At which biaxial strain in the (001) plane does the density of ZrTi3Si3Ge (Pm) reach 5.323 g/cm³, within 0.010 g/cm³? We answer this with PBEsol calculations in the unnamed code. Runs can be carried out at -4.5, -3, -1.5 and 0 % but not in between or beyond these settings.

Our first run is at −4.5 % and gives 5.485 g/cm³. So far the value is too high. Since stretching a crystal usually lowers its density, the next run moves to the side that this points to, with −1.5 %, and gives 5.325 g/cm³. The result falls within the tolerance, which completes the search in two runs.